# Screening crystals of three elements for a wanted band gap

Which of 10 crystals of three elements has a band gap of 2.048 eV, within 0.080 eV? The band gap is calculated with WC in GPAW 26.7.0, one candidate at a time. All structures had been relaxed with PBEsol first.

Already available for all candidates is the mean atomic mass:

| candidate | structure | mean atomic mass (u) |
|---|---|---|
| Ga5AsP4 | I-4 | 54.7 |
| W3MoSe12 | P4mm | 99.7 |
| Y3TaO7 | C222_1 | 50.9 |
| LaFeO3 | R-3c | 48.6 |
| Cd2Sb2O7 | Fd-3m | 52.8 |
| Hg2AsI | R-3m | 150.8 |
| LiFeN | P6_3mc | 25.6 |
| NbMoN2 | R-3m | 54.2 |
| NaIO4 | I4_1/a | 35.6 |
| CoNiCu | Imm2 | 60.4 |

Among crystals of three elements, a higher mean atomic mass has mostly gone with a smaller band gap in earlier results, and the choice follows this.

First: Cd2Sb2O7, giving 0.330 eV.

Too low. Next is NaIO4, whose mean atomic mass is lower (35.6 u). Result: 2.085 eV.

So this crystal is the one sought.